This section describes a search for the strain along [110] under uniaxial stress at which the calculated volume per atom of Ca2SiO4 (I4/mmm) equals 10.714 Å³ within 0.009 Å³. All runs used PBEsol as implemented in CP2K. Runs are available at 0, +0.8, +1.6 and +2.4 % and at no other settings.

A calculation at +2.4 % gives a value of 10.879 Å³. Given that stretching a crystal usually gives it more volume, and that the value found so far is too high, the search continues at +0.8 %. The result there is 10.764 Å³. From the last two runs, a linear estimate puts the target at approximately +0.10 %. At 0 %, the closest available setting, the value is 10.708 Å³. This meets the target within the tolerance, and the search is therefore complete.